We search 9 crystals that contain cadmium for one with a cohesive energy of 3.436 eV/atom within 0.030 eV/atom, calculating the cohesive energy with AFQMC in the unnamed code for one candidate at a time. We use crystal structures that were previously relaxed with HSE06.

Each candidate's mean atomic mass, known in advance, appears in the table below.

| candidate | mean atomic mass (u) |
|---|---|
| MgCdS2 (P3m1) | 50.21 |
| CdSe (zinc blende) | 95.69 |
| CdCN2 (R-3m) | 38.11 |
| MgCdSe2 (P-4m2) | 73.66 |
| CdS (rock salt) | 72.23 |
| GaCdAsS (R3m) | 72.28 |
| MgCdS2 (P-4m2) | 50.21 |
| CdS (zinc blende) | 72.23 |
| AlCdAsS (R3m) | 61.59 |

Among crystals that contain cadmium, a higher mean atomic mass mostly goes with a lower cohesive energy in earlier results. We use this trend to choose the next candidate. The first candidate, CdS (zinc blende), gives 2.854 eV/atom. The value falls short of the target, and we choose MgCdS2 (P3m1), whose mean atomic mass is lower at 50.21 u. It gives 3.416 eV/atom. This crystal meets the requirement, and no further candidates need checking.